The search covers 9 crystals that contain rubidium. The goal is an elastic constant C13 of 4.0 GPa, within 0.6 GPa. One by one, candidates get a PET-OMat-S calculation in UPET. For each candidate, the mean nearest-neighbour distance comes from earlier calculations. They are listed here.

| candidate | structure | mean nearest-neighbour distance (Å) |
|---|---|---|
| Rb2HfCdS4 | P-6m2 | 2.65 |
| Rb2HfCdTe4 | P-6m2 | 2.99 |
| RbNaNbSe2 | P3m1 | 2.87 |
| Rb2HfCdSe4 | P-6m2 | 2.78 |
| RbNbN2 | R-3m | 2.34 |
| Rb2K2PCl | R-3m | 3.29 |
| RbBiSe2 | R-3m | 3.12 |
| Rb4CuAsBr3 | P-6m2 | 3.19 |
| CsRb2Ga9 | I-4m2 | 2.87 |

The choice follows a trend seen in earlier results for crystals that contain rubidium. In these crystals, the elastic constant C13 mostly falls as the mean nearest-neighbour distance rises. A larger mean nearest-neighbour distance usually means a lower elastic constant C13.

For Rb2HfCdTe4, the first candidate, the elastic constant C13 is 6.8 GPa. That is too high. So the next crystal should have a larger mean nearest-neighbour distance. We pick Rb4CuAsBr3, with 3.19 Å. It gives 3.6 GPa. That is close enough to 4.0 GPa. The search among the crystals ends here.